At which pressure does the elastic constant C11 of InTlSe2 (I4/mcm) come to 74.8 GPa, within 1.0 GPa? This was determined from PET-OMAD-S calculations in UPET. Within this study, runs can be made at 1.5, 3, 4.5 and 6 GPa and at no other setting.

The first run, at 6 GPa, gives 83.0 GPa. 3 GPa was tried next, because the first run, made at the end of the range of settings, gave a value that was too high and left candidates on one side only. It gave 64.4 GPa.

A straight line through the last two runs reaches the target at about 4.7 GPa. The nearest available setting, 4.5 GPa, gives 74.5 GPa. The result agrees with the target of 74.8 GPa within the tolerance, so the search stopped here.